Which of 12 crystals that contain indium reaches a Debye temperature of 459 K, within 10 K? We answer this with PBEsol in GPAW, calculating one candidate at a time.

Earlier calculations give the mean nearest-neighbour distance of each candidate, listed below.

```
candidate	structure	mean nearest-neighbour distance (Å)
Ga5InAs6	P3m1	2.48
GaInAg2Te4	I-4	2.69
ZnIn2Se2S2	Cmm2	2.41
In4Pt	Im-3m	2.71
V2In	I4/mmm	2.61
Li3In	Fm-3m	2.85
InAu2	I4/mmm	2.83
MnInBr3	R3m	2.71
Ga2InAs3	I-4m2	2.50
GaIn2Sb3	I-4m2	2.74
Al2InP2N	I-4m2	2.20
ScIn3O6	R3	2.10
```

Earlier results for crystals that contain indium show that those with a larger mean nearest-neighbour distance mostly have a lower Debye temperature. This guides the choice among the candidates. GaInAg2Te4 comes first and gives a Debye temperature of 175 K. Since the value is too low, we move to a smaller mean nearest-neighbour distance and calculate ScIn3O6 (2.10 Å), which yields 464 K. This is the crystal the search looks for, so the search stops.